Among 9 crystals of space group R3, we are looking for a formation energy of −0.45 eV/atom, within 0.10 eV/atom, calculating one candidate after another with r2SCAN in the unnamed code. Earlier calculations already give the mean nearest-neighbour distance of each candidate, listed below.

| candidate | mean nearest-neighbour distance (Å) |
|---|---|
| SrCa2Ga3Ge3H3 | 2.09 |
| Al3BiO6 | 1.92 |
| Ge3Sn3N8 | 1.89 |
| Ti3Ag2P6TeO24 | 1.63 |
| Al3Co4Si | 2.31 |
| Ge3Sn3As8 | 2.51 |
| MgHfAl2O6 | 1.90 |
| Ge3Sn3P8 | 2.39 |
| YGaIn2O6 | 2.06 |

Previous calculations on crystals of space group R3 show a pattern: where the mean nearest-neighbour distance is larger, the formation energy is mostly higher as well. This steers our choice.

The first candidate is MgHfAl2O6, and it gives −3.32 eV/atom. The value is too low, so we went for Ge3Sn3As8, which has a larger mean nearest-neighbour distance of 2.51 Å. It gives 0.13 eV/atom. The straight line through the last two results reaches the target at a mean nearest-neighbour distance of about 2.41 Å, so Ge3Sn3P8, with 2.39 Å, is next. It comes out at 0.19 eV/atom. Contrary to the rule of thumb, Ge3Sn3P8 took us further from the target. Clearly the mean nearest-neighbour distance doesn't decide everything, and the search goes on. To bring the value down to the target, we chose a crystal with a smaller mean nearest-neighbour distance, namely Al3Co4Si at 2.31 Å. The result is −0.40 eV/atom. So this is the crystal we were looking for, and the search ends after four runs.